Tuning the mean nearest-neighbour distance of Ag3PS4 (Pmn2_1) by biaxial strain in the (001) plane

Goal: find the biaxial strain in the (001) plane at which Ag3PS4 (Pmn2_1) has a mean nearest-neighbour distance of 2.2314 Å, within 0.0010 Å. We use r2SCAN calculations in VASP 6.6.1. Values are available at 0, +1.2, +2.4 and +3.6 %. Other settings have no entries.

At +1.2 %, the first run gives 2.2340 Å. The last value was too high. It is known that stretching a crystal usually moves its atoms apart. The next run therefore uses 0 %, and the result is 2.2285 Å. There is no setting within the tolerance. The target, 2.2314 Å, lies between the results for 0 % and +1.2 %. No other setting falls between these two. Of the two, +1.2 % is closer, with 2.2340 Å. A linear estimate for the target is about +0.6 %.